A crystal with the wanted effective electron mass among crystals that contain tellurium

The question was which of 11 crystals that contain tellurium has an effective electron mass of 0.66 mₑ, within 0.02 mₑ. I calculated the effective electron mass one candidate at a time with r2SCAN in GPAW. Before these calculations, I relaxed the structures with PBEsol.

From calculations done before, the minimum direct gap of each candidate is as follows:

```
candidate   structure  minimum direct gap (eV)
Rb2TeI3Cl3        R3m                    2.311
MgZn3Te4        I-42m                    2.071
NaPTeH2O3          Cm                    3.411
CdTe         wurtzite                    1.300
Ca2GaAgTe4      I-42m                    1.733
MgZn2Te3         P3m1                    1.960
CsYTe2           R-3m                    2.349
Ca4Te3Se        Pm-3m                    1.976
CuTeCN            R3m                    1.771
BaAgTeF        P4/nmm                    2.180
RbK3Na4Te4      P-43m                    2.597
```

Earlier results for crystals that contain tellurium show that those with a larger minimum direct gap mostly have a larger effective electron mass as well, so I used that to guide the choice.

The first candidate was RbK3Na4Te4, and its effective electron mass came out as 0.28 mₑ. Since the result was too low, I moved to a crystal with a larger minimum direct gap, NaPTeH2O3 (3.411 eV), and got 0.66 mₑ. That matches the target of 0.66 mₑ, so the search among the crystals ended here after two runs.